Using PBE in GPAW with local orbitals, I went through 10 crystals with the zinc-blende structure one at a time to find one with a minimum direct gap of 1.4 eV, allowing 0.1 eV. The structures were not relaxed in these runs, as that had already been done with PBEsol. The table below gives the known mean atomic mass of each candidate.

```
candidate  mean atomic mass (u)
ZnS                          49
CdTe                        120
BeS                          21
ZnTe                         96
CdSe                         96
ZnSe                         72
AlP                          29
BP                           21
BeTe                         68
ZnO                          41
```

Among crystals with the zinc-blende structure, earlier results showed mean atomic mass and minimum direct gap mostly moving in opposite directions: a higher mean atomic mass usually meant a smaller minimum direct gap. This guided the choice.

The search began with CdTe, for which I got 0.8 eV.

The result fell short, so the next pick was ZnTe, which has a lower mean atomic mass (96 u). That gave 1.4 eV.

That was within the tolerance of the target, so this crystal was the one I was looking for.